# Transverse strain of Ti2TaVSi4 (Pmmm) as a function of strain along [010] under uniaxial stress

At which strain along [010] under uniaxial stress does the transverse strain of Ti2TaVSi4 (Pmmm) come to 0.17 %, within 0.03 %? Runs with r2SCAN in VASP were made to find out. Only the settings -1.5, -0.75, +0.75 and +1.5 % were available for the runs.

The search began at -1.5 %, which gave 0.34 %. The next setting, +0.75 %, was chosen on the side indicated by the fact that a crystal that is stretched in one direction usually shrinks across it, as the value so far was too high. It gave -0.16 %.

A straight line through the last two runs reached the target at about -0.74 %. The nearest setting available, -0.75 %, gave 0.17 %. This was close enough to 0.17 %, and the search was closed after three runs.